Screening crystals that contain titanium by shear modulus

The aim is a crystal with a shear modulus of 38.2 GPa, within 4.0 GPa, chosen from 11 crystals that contain titanium. Candidates are calculated one by one with PET-OMat-S in UPET 0.3.1. Here is the formation energy of each candidate, as found in earlier calculations.

| candidate | structure | formation energy (eV/atom) |
|---|---|---|
| TiMnRhGe | F-43m | −0.586 |
| TiSi3Ge4 | P-43m | 0.234 |
| ZrTi2WSi4 | Pm | −0.595 |
| Hf4Ti3IrSi8 | Pm | −0.694 |
| Li2ScTiRh4 | R-3m | −0.609 |
| ZrHfTi2N4 | Cmmm | −1.756 |
| TiAl4Ag2Mo | P4/mmm | −0.009 |
| Ti2NbPt | Heusler | −0.549 |
| Hf3TiN4 | Pm-3m | −1.791 |
| ZrTiGe2 | Pmma | −0.531 |
| TiTaSiGe | Pmmn | −0.336 |

Earlier results for crystals that contain titanium show that those with a higher formation energy mostly have a lower shear modulus. I use this to guide my choice. I start with TiTaSiGe, whose shear modulus comes out at 55.5 GPa. Too high, then. I move to TiAl4Ag2Mo, whose formation energy is higher at −0.009 eV/atom, and get 35.1 GPa. This is near enough to 38.2 GPa, and I take this crystal as the one sought.